We look for the biaxial strain in the (001) plane that brings the band gap of Si3Ge3N8 (Pm) to 3.141 eV within 0.006 eV, calculating with PBE+D3(BJ) in VASP 6.6.1. Lattice and atomic positions were taken from an earlier relaxation carried out with PBE. Calculations are available only at the following settings: -3, -2, -1 and 0 %.

Run 1 is made at 0 %. It gives 2.946 eV.
The starting setting was the most extreme one available, and the value it produced was too low. It follows that the answer must lie among the settings on one side only. The next step therefore takes −2 %, with the result 3.144 eV.
This value satisfies the tolerance, so the protocol stops at this point.
An exact value of 3.141 eV would, by interpolation, lie at about −1.97 %.